### Searching among sheets that contain oxygen for a crystal with a chosen electron affinity

Calculations at the HSE06 level in VASP 6.6.1 are used here to find, one by one, which of 12 sheets that contain oxygen has an electron affinity of 3.56 eV, within 0.20 eV. As input, the calculations used structures previously relaxed with PBE+D3(BJ).

Listed here is band gap for the candidates, as found in earlier calculations.

| candidate | form | band gap (eV) |
|---|---|---|
| LaIO | single layer | 4.82 |
| SbBrO | 2 layers | 2.40 |
| NaBH4O4 | single layer | 6.24 |
| Hg6Si2O7 | 2 layers | 2.81 |
| TaVO5 | 2 layers | 3.31 |
| NbIBrO | 2 layers | 1.82 |
| Hg2SiO4 | 2 layers | 4.23 |
| WMoO4 | 3 layers | 1.52 |
| Si3As2O9 | 2 layers | 6.55 |
| Ge2CO2 | 4 layers | 2.84 |
| InClO | 2 layers | 3.99 |
| V2O5 | single layer | 3.58 |

Guiding the choice is a rule from earlier results for sheets that contain oxygen: as band gap rises, electron affinity mostly falls.

For the first candidate, NaBH4O4, the electron affinity comes out at 1.08 eV.

Since the result is too low, InClO is chosen next for its smaller band gap of 3.99 eV, and it gives 4.72 eV.

Next, LaIO is chosen, since its band gap of 4.82 eV lies nearest to the 4.71 eV given by a straight line through the last two results. It gives 2.42 eV.

From the last two results, a straight line points to a band gap of about 4.41 eV. Closest to that is Hg2SiO4, with 4.23 eV, which gives 3.60 eV.

That matches 3.56 eV closely enough, so the search stops after four runs.